The question is which pressure brings the minimum direct gap of MgSiO3 (Cmcm) to 5.10 eV, within 0.01 eV. Calculations with PBEsol in SIESTA answer it. These calculations start from structures relaxed with HSE06. The available settings are 0, 1.5, 3 and 4.5 GPa. No others can be run.

First setting: 0 GPa. Result: 5.01 eV.

The first setting lay at the edge of the range. The resulting value was too low. The search could only continue in one direction. It continued with 1.5 GPa. The value there is 5.10 eV. This is within the tolerance. The search ends.